Using VASP with PBEsol, runs at several values of the thickness of a film with (111) faces are made until the minimum direct gap of K2S (antifluorite) is within 0.006 eV of 2.271 eV. Runs are available only at the following settings: 4.2, 8.5, 12.7 and 17 Å.

Starting at 4.2 Å, the calculation gives 2.160 eV. A first run at the edge of the range gave too low a value. There is nothing further out to try, so the search moves inward to 12.7 Å, which yields 2.267 eV. This is close enough to 2.271 eV, so no further runs are needed.